# Finding the number of layers that gives SnO2 (P6_3mc) the wanted minimum direct gap

The question here is which number of layers gives SnO2 (P6_3mc) a minimum direct gap of 4.064 eV, within 0.070 eV, and we settled it with r2SCAN+D3(BJ) calculations in GPAW. Calculations are available only at 1, 2, 3 and 5 layers, so the answer is limited to these settings.

The first run, at 2 layers, gives 3.318 eV. This is too low, and since one run does not show which way to go, we made a second run at 1 layer, which gives 4.034 eV. This lies within the tolerance around the target of 4.064 eV, so the search ends after two runs.